We searched for the biaxial strain in the (0001) plane at which AlInP2 (P3m1) had an elastic constant C33 of 176 GPa, allowing a deviation of 2 GPa. All runs used PBEsol in Quantum ESPRESSO. We could only run calculations at -4.5, -3, -1.5 and 0 %, so we limited the search to these settings.

We started at 0 % and got 154 GPa. We had started at one end of the range, and the result there was already too low. Because no setting lay further out on that side, the search could only continue in the other direction. The next run used −3 % and returned 176 GPa. That result fell within the tolerance of the target, and we ended the search after two runs.